## Data on BaGa2H2 (P-3m1): minimum optical phonon frequency versus strain along [0001] under uniaxial stress

At which strain along [0001] under uniaxial stress does the minimum optical phonon frequency of BaGa2H2 (P-3m1) come to 105.10 cm⁻¹, within 0.60 cm⁻¹? The question was answered with PBEsol calculations carried out in GPAW 26.7.0. Runs are available at -3, -1.5, 0, +1.5 and +3 % and at no other settings, which means the setting in question can only be one of these.

A first calculation at 0 % yields 101.83 cm⁻¹.

This is too low, and since one run alone does not show which way to go, a second run is made at −1.5 %, giving 104.91 cm⁻¹.

Since the value is within the tolerance, the search ends at this run, having used two runs in total.